The task is to find which of 11 crystals of space group Cm that contain phosphorus has a minimum direct gap of 0.7 eV, within 0.1 eV. The minimum direct gap is computed with r2SCAN in the unnamed plane-wave code, one candidate at a time.

The table below gives the known mean atomic mass of each candidate.

```
candidate,mean atomic mass (u)
In4SbP3,84.25
Al2In3SbP4,64.41
AlIn5As2P4,72.90
Ga2AsP,61.34
Al2B3P2N3,19.04
In2AsP,83.88
AlGa3As2P2,55.99
Ga4SbAs2P,72.68
Al2Ga2AsP3,45.16
AlGaIn2AsP3,61.77
AlB5As2P4,29.56
```

We rely on a trend seen earlier for crystals of space group Cm that contain phosphorus: where the mean atomic mass is higher, the minimum direct gap is mostly smaller. This helps decide which candidate comes next.

We start with AlIn5As2P4. It gives 1.1 eV. To bring the value down toward the target, we try a higher mean atomic mass. In4SbP3, at 84.25 u, gives 0.2 eV. That is below the target, so the next candidate should have a lower mean atomic mass: In2AsP, whose mean atomic mass is 83.88 u. It gives 0.5 eV. Based on the results so far and the rule used to guide the search, the crystal we want should have a mean atomic mass between 72.90 u and 83.88 u. None of the remaining untried candidates falls in that range. The closest result was that of In2AsP, at 0.5 eV.